The target is a band gap of 1.707 eV, with a tolerance of 0.100 eV. The candidates are 16 crystals that contain aluminium. The band gap comes from PW91 calculations in Quantum ESPRESSO 7.5, one crystal at a time. Before these calculations, each structure had been relaxed with PBEsol. Each candidate is listed below with its mean atomic mass, which is already known.

```json
[
  {"candidate": "InAlN2", "structure": "P3m1", "mean atomic mass (u)": 42.5},
  {"candidate": "GaAlN2", "structure": "P3m1", "mean atomic mass (u)": 31.2},
  {"candidate": "NbAl2Ni9", "structure": "P4/mmm", "mean atomic mass (u)": 56.3},
  {"candidate": "La2Al3Ga3Pd4", "structure": "P6/mmm", "mean atomic mass (u)": 82.8},
  {"candidate": "Al2GaInP4", "structure": "Pm", "mean atomic mass (u)": 45.3},
  {"candidate": "La2Al3Ga3Pd2Pt2", "structure": "P-3m1", "mean atomic mass (u)": 97.6},
  {"candidate": "Ga3AlN4", "structure": "Pm", "mean atomic mass (u)": 36.5},
  {"candidate": "AlAs", "structure": "wurtzite", "mean atomic mass (u)": 51.0},
  {"candidate": "NbAlO4", "structure": "C2/m", "mean atomic mass (u)": 30.6},
  {"candidate": "AlInAsP", "structure": "Pmm2", "mean atomic mass (u)": 61.9},
  {"candidate": "AlTlPt4P3I3", "structure": "P3m1", "mean atomic mass (u)": 123.8},
  {"candidate": "ScAlGaN3", "structure": "P3m1", "mean atomic mass (u)": 30.6},
  {"candidate": "Al5CoRh4", "structure": "P4/m", "mean atomic mass (u)": 60.5},
  {"candidate": "AlInO3", "structure": "P6_3/mmc", "mean atomic mass (u)": 38.0},
  {"candidate": "AlB2AsP2", "structure": "I-4m2", "mean atomic mass (u)": 30.9},
  {"candidate": "BaHfAl2O6", "structure": "P4/mmm", "mean atomic mass (u)": 46.6}
]
```

Within crystals that contain aluminium, the band gap is mostly smaller where the mean atomic mass is higher. Earlier results show this trend. It guides which candidate comes next.

The search starts with La2Al3Ga3Pd2Pt2. The result is 0.000 eV. The value falls short. Moving to a lower mean atomic mass, the next candidate is Al5CoRh4 (60.5 u). It gives 0.000 eV. Too low. NbAlO4 is chosen next for its lower mean atomic mass of 30.6 u. The result is 3.723 eV. Linear estimate from the last two results: mean atomic mass of about 46.8 u. Nearest remaining candidate: BaHfAl2O6, at 46.6 u. Result: 2.213 eV. A linear estimate from the last two results gives a mean atomic mass of about 52.0 u. The closest remaining candidate is AlAs, at 51.0 u. The result is 1.706 eV. The crystal meets the target. No further candidates are needed.